# BN (zinc blende): choice of pressure for a target mean nearest-neighbour distance

For BN (zinc blende), the pressure is varied until the mean nearest-neighbour distance comes within 0.0010 Å of 1.5584 Å. All runs use WC in SIESTA 5.4.2. No setting other than 0, 4, 8, 12 and 16 GPa is open for a run.

Starting at 0 GPa gives a value of 1.5664 Å.

The value so far is too high. It is known that pressure usually brings the atoms closer together. The next setting is therefore 4 GPa. It gives 1.5612 Å.

The last two points, joined by a straight line, meet the target at about 6.2 GPa. The closest setting on offer is 8 GPa. There the value is 1.5562 Å.

Between 4 GPa and 8 GPa there is no further setting. The target of 1.5584 Å lies between their two results. Each misses it by more than the tolerance. The closer is 8 GPa, giving 1.5562 Å. A linear estimate places the target near 6.2 GPa.